Screening crystals that contain vanadium by formation energy

Target: a formation energy of -2.7997 eV/atom, within 0.1000 eV/atom. Candidates: 13 crystals that contain vanadium. Method: PBEsol in VASP, one candidate per run. For each candidate, the mean nearest-neighbour distance from earlier calculations is as follows:

| candidate | structure | mean nearest-neighbour distance (Å) |
|---|---|---|
| TaVC2 | P6_3mc | 1.99 |
| Ti3VO8 | C2/m | 1.92 |
| VMo7N8 | P3m1 | 2.12 |
| Hf2TiVO8 | P-4m2 | 1.98 |
| V6PdPt | Pm-3 | 2.44 |
| VSnO4 | Cmmm | 1.94 |
| VBeFe2 | Heusler | 2.35 |
| TiTa2VB4 | P2/m | 2.21 |
| VCo4Ni5 | P4/mmm | 2.42 |
| V2GePbO6 | Fm-3m | 2.06 |
| TiV2CN2 | P-6m2 | 2.08 |
| TiVCd3Cu3 | P4mm | 2.60 |
| NbV2CN2 | Immm | 2.07 |

Earlier results for crystals that contain vanadium show that a larger mean nearest-neighbour distance mostly goes with a higher formation energy. This guides the choice. For TiVCd3Cu3, the first candidate, the formation energy comes out as 0.1711 eV/atom. Since the result lies above the target, NbV2CN2 comes next, with a smaller mean nearest-neighbour distance of 2.07 Å. Its value is -0.9710 eV/atom. Too high, so the search moves to a smaller mean nearest-neighbour distance and takes VSnO4 (1.94 Å), which yields -2.0520 eV/atom. A smaller mean nearest-neighbour distance should lower the result, so Ti3VO8 (1.92 Å) follows and gives -2.9510 eV/atom. After four runs, the search stops without a result. The results and the search rule place the wanted mean nearest-neighbour distance between 1.92 Å and 1.94 Å. None of the untried candidates lies in this interval. The nearest value came from Ti3VO8: -2.9510 eV/atom.